**Finding the strain along [001] under uniaxial stress that gives W3MoTe4Se4 (Pmm2) the mean nearest-neighbour distance I want**

The question is at which strain along [001] under uniaxial stress the mean nearest-neighbour distance of W3MoTe4Se4 (Pmm2) reaches 2.599 Å, within 0.001 Å, and PBE+D3(BJ) calculations in VASP 6.6.1 are used to find it. Only -1, 0, +1 and +2 % are available as settings for the runs.

At 0 %, the first result is 2.596 Å. The value so far is too low, and since stretching a crystal usually moves its atoms apart, the next setting to try is +1 %, which gives 2.599 Å. The result is within the tolerance, which ends the search after two runs.